### Screening crystals that contain gallium for a given band gap

Target: a band gap of 1.06 eV, within 0.10 eV. Candidates: 11 crystals that contain gallium. Method: PBE in the unnamed plane-wave code, one candidate per run. Each candidate has a volume per atom from earlier calculations. These are listed below.

```
candidate     structure  volume per atom (Å³)
AlGaIn2P4          P3m1                  23.6
Ga4In4As3P5        Amm2                  24.6
Ga2InP3            P3m1                  22.7
Ca4Mn2Ga2O11     P4/mmm                  11.5
La2Ga5In5Ni       I-4m2                  23.8
ScGaInN3           Imm2                  11.5
Ga5InP6              Cm                  21.8
Al3Ga2BN6            Cm                  10.2
ScGa2N3          P6_3mc                  12.7
MgGa2O4          spinel                  10.8
Al3GaB2N6            Cm                   9.1
```

Earlier results for crystals that contain gallium show that those with a larger volume per atom mostly have a smaller band gap. This guides the choice of candidates.

1. The search starts with AlGaIn2P4, which gives 0.68 eV.
2. The value is too low. The candidate Ga2InP3 has a smaller volume per atom, 22.7 Å³, and its result is 0.78 eV.
3. Below target, so the next candidate is ScGa2N3, with a smaller volume per atom of 12.7 Å³. It gives 2.08 eV.
4. A straight line through the two latest results gives a volume per atom of about 20.5 Å³. Ga5InP6 comes nearest with 21.8 Å³, and its result is 1.11 eV.

This matches 1.06 eV within the tolerance. The search ends here.